Search among crystals of space group P3m1 for a crystal with the wanted maximum zone-centre phonon frequency without LO shift

We are looking for a crystal with a maximum zone-centre phonon frequency without LO shift of 326.81 cm⁻¹, give or take 20.00 cm⁻¹, among 12 crystals of space group P3m1. Each candidate is calculated in turn with GFN1-xTB, using tblite.

The table below gives the mean nearest-neighbour distance of every candidate, taken from earlier calculations.

```json
[
  {"candidate": "Al5InP6", "mean nearest-neighbour distance (Å)": 2.41},
  {"candidate": "Si4Ge3Sn5", "mean nearest-neighbour distance (Å)": 2.52},
  {"candidate": "Ga5SbAs6", "mean nearest-neighbour distance (Å)": 2.50},
  {"candidate": "AlGa3SbAs3", "mean nearest-neighbour distance (Å)": 2.48},
  {"candidate": "Al2InBP4", "mean nearest-neighbour distance (Å)": 2.28},
  {"candidate": "Al3Ga3SbP5", "mean nearest-neighbour distance (Å)": 2.42},
  {"candidate": "GaB5As2N4", "mean nearest-neighbour distance (Å)": 1.77},
  {"candidate": "Ga2In2SbAs3", "mean nearest-neighbour distance (Å)": 2.56},
  {"candidate": "AlGaIn4As6", "mean nearest-neighbour distance (Å)": 2.54},
  {"candidate": "In6As5P", "mean nearest-neighbour distance (Å)": 2.62},
  {"candidate": "ZrW3Se5S3", "mean nearest-neighbour distance (Å)": 2.50},
  {"candidate": "Al5GaAs3P3", "mean nearest-neighbour distance (Å)": 2.40}
]
```

As a guide: in earlier results for crystals of space group P3m1, a larger mean nearest-neighbour distance usually came with a lower maximum zone-centre phonon frequency without LO shift. A first run on Ga2In2SbAs3 returns a maximum zone-centre phonon frequency without LO shift of 249.03 cm⁻¹. Too low. Moving to a smaller mean nearest-neighbour distance, we try AlGa3SbAs3 (2.48 Å), which gives 370.12 cm⁻¹. That is too high, so a crystal with a larger mean nearest-neighbour distance is next: Si4Ge3Sn5, whose mean nearest-neighbour distance is 2.52 Å. It gives 488.96 cm⁻¹. Si4Ge3Sn5 does not follow the rule of thumb: its result is further from the target. Mean nearest-neighbour distance alone is not enough to guide the choice, and we go on. Since that is too high, AlGaIn4As6 is run next for its larger mean nearest-neighbour distance (2.54 Å). It gives 322.92 cm⁻¹. This crystal meets the target of 326.81 cm⁻¹, so no further candidates need checking.